# Share of Al replaced by Sc and the density of LaYAl2O6 (I-42m)

This search determines the share of Al replaced by Sc that brings the density of LaYAl2O6 (I-42m) to 5.73 g/cm³ (tolerance 0.03 g/cm³). Each run is a PBEsol calculation in Quantum ESPRESSO. Runs are available only at 0, 25, 50, 75 and 100 %.

Run 1 at 0 %: 6.00 g/cm³. A run at one limit of the range gave a value that is too high. The search can only move inward from there. Next comes 25 %, with a result of 5.86 g/cm³. A straight line through the last two runs reaches the target at about 48 %. The nearest available setting, 50 %, gives 5.74 g/cm³. The search ends at 50 %, where the value of 5.74 g/cm³ is within tolerance.

For reference, the runs are listed below in the order performed.

| share replaced (%) | density (g/cm³) |
|---|---|
| 0 | 6.00 |
| 25 | 5.86 |
| 50 | 5.74 |